BaTa2PbO6 (P4/mmm), in-plane stress. Want -5.92 GPa, within 0.80 GPa. Will scan biaxial strain in the (001) plane. MACE-MPA-0 calculations in MACE 0.3.16. The available settings are -2, -1, +1 and +2 %. Nothing in between can be run.

First calculation at -1 % gives -3.41 GPa. So far the value is too high. We know that more stretching needs more tensile stress. That points to -2 %, which gives -7.35 GPa. The search ends here. The results for -2 % and -1 % bracket -5.92 GPa, but both miss the tolerance. -2 % comes closest with -7.35 GPa. A line through the two results hits -5.92 GPa near -1.6 %.